# Finding the strain along [100] under uniaxial stress that gives TiAl6W (C2/m) a target volume per atom

The search looks for the strain along [100] under uniaxial stress that brings the volume per atom of TiAl6W (C2/m) to 15.01 Å³ within 0.01 Å³, using r2SCAN calculations in VASP. Each run must use one of the following settings: -1, -0.5, 0, +0.5 and +1 %.

The first run, at +1 %, gives 15.20 Å³.

It is known that stretching a crystal usually gives it more volume. As the value so far is too high, 0 % is chosen next and yields 15.10 Å³.

The last two runs give a linear estimate of about -0.90 %, so the next run is at -1 %, the nearest available setting. It gives 15.01 Å³.

The tolerance is met, which completes the search after three runs.